For RbCl (rock salt), the pressure is sought at which a minimum direct gap of 5.99 eV is obtained, with a tolerance of 0.04 eV. All runs were carried out with SCAN in GPAW. Runs are possible at 0, 1.5, 3, 4.5 and 6 GPa only, and no other settings were considered.

At 0 GPa, a value of 5.53 eV is obtained. Since the value at the extreme setting used first was too low, the search was continued on the only remaining side, with 1.5 GPa. A value of 5.77 eV was obtained. The last two runs define a straight line that meets the target near 2.9 GPa. The closest setting that can be used is 3 GPa, which gives 5.96 eV. This is within the tolerance of the target, 5.99 eV, and the search was ended after three runs.